Among 13 crystals of space group P4/mmm, we look for one with a formation energy of −2.73 eV/atom, to within 0.10 eV/atom. Each candidate is calculated in turn with TPSS, using VASP 6.6.1. For every candidate we already have the mean atomic mass, and the table gives it.

| candidate | mean atomic mass (u) |
|---|---|
| HfTa | 179.7 |
| TiTa | 114.4 |
| Li5TiAs2N | 27.4 |
| Sr3Ti2SnO9 | 41.4 |
| Cs2CaV4O12 | 36.9 |
| Sr2TiSnO6 | 43.8 |
| Mn2CoNi | 56.9 |
| BaTaAsO2 | 85.0 |
| HfTeF2 | 86.0 |
| Sn2SeS | 87.1 |
| BaSrCl4 | 61.1 |
| Sr2TiPbO6 | 52.6 |
| ZrTa | 136.1 |

Earlier results for crystals of space group P4/mmm show that those with a higher mean atomic mass mostly have a higher formation energy, and this guides the choice.

Our first choice is Sr3Ti2SnO9. The result is −2.90 eV/atom. That is too low, so we turn to a crystal with a higher mean atomic mass: Sr2TiSnO6, whose mean atomic mass is 43.8 u. It gives −2.76 eV/atom. The search is complete after two runs, since this crystal meets the requirement.